**Which strain along [001] under uniaxial stress gives GaIn3Te4 (I422) the volume per atom we want?**

Calculations with PBEsol, run in VASP, are used here to find the strain along [001] under uniaxial stress that brings the volume per atom of GaIn3Te4 (I422) to 29.249 Å³ within 0.010 Å³. The calculations can only be run at a fixed set of settings: -2.4, -1.6, -0.8 and 0 %.

A first calculation is made at 0 %. It returns 29.443 Å³. The result so far is too high, and physics points the way: stretching a crystal usually gives it more volume. Moving accordingly to -0.8 % gives 29.344 Å³. A linear estimate puts the target at about -1.57 %. With -1.6 % as the closest available setting, the calculation returns 29.249 Å³. This lands close enough to the target of 29.249 Å³, and the search stops there.

Laid out in order, the runs described above look like this.

| strain (%) | volume per atom (Å³) |
|---|---|
| 0 | 29.443 |
| -0.8 | 29.344 |
| -1.6 | 29.249 |